Density of Ti3Nb2N5 (R-3m) as a function of pressure

This entry determines the pressure at which the density of Ti3Nb2N5 (R-3m) reaches 6.653 g/cm³, within 0.010 g/cm³, using PBE calculations in CP2K. The data cover the settings 0, 3, 6 and 12 GPa and no others.

The first run, at 0 GPa, gives 6.585 g/cm³. At this point the value is too low. From physics, pressure raises the density, so 3 GPa comes next, with a result of 6.652 g/cm³. Here the result is close enough to 6.653 g/cm³ to fall within the tolerance, which ends the search.